**Screening of films with (001) faces for surface energy**

Which of 13 films with (001) faces has a surface energy of 1.67 J/m², within 0.09 J/m²? The surface energy is calculated for one candidate at a time with r2SCAN in GPAW. From earlier calculations, the candidates have the following mean nearest-neighbour distances.

```
candidate      crystal structure    film  mean nearest-neighbour distance (Å)
AlMoB(001)                  Cmcm   4.6 Å                                2.136
YC2(001)                  I4/mmm   9.2 Å                                1.654
RuAs(001)                   Pnma   9.5 Å                                2.444
HfTa2Si6(001)               C222  13.3 Å                                2.580
TaC(001)               rock salt   6.7 Å                                2.160
PbSe(001)              rock salt   9.3 Å                                2.984
Sr2CuO4(001)              I4/mmm  12.2 Å                                2.097
Cu(001)                      fcc  10.9 Å                                2.516
BaO(001)               rock salt   8.4 Å                                2.705
AlN(001)               rock salt  14.2 Å                                2.015
SrTe(001)              rock salt  13.4 Å                                3.318
MgS(001)               rock salt  12.9 Å                                2.564
SnSe(001)              rock salt   6.0 Å                                2.684
```

For films with (001) faces, earlier results indicate that the surface energy mostly falls as the mean nearest-neighbour distance rises: a larger mean nearest-neighbour distance usually means a lower surface energy. This informs the selection. Starting with RuAs(001), the result is 1.53 J/m². Since the value is too low, TaC(001) follows, with its smaller mean nearest-neighbour distance of 2.160 Å. The result is 1.63 J/m². This meets the target of 1.67 J/m² within the tolerance, so the crystal is the one looked for.